This search looks for the biaxial strain in the (001) plane that gives Al4AsP3 (I-42m) a mean nearest-neighbour distance of 2.365 Å, allowing 0.001 Å. All runs are done in CP2K with LDA. Runs are possible only at the following settings: -1, -0.5, 0, +0.5 and +1 %.

A first calculation at -0.5 % gives 2.357 Å. The current value is too low. Since stretching a crystal usually moves its atoms apart, the next run moves to +0.5 %, which gives 2.365 Å. This meets the target of 2.365 Å within the tolerance, and the search is complete after two runs.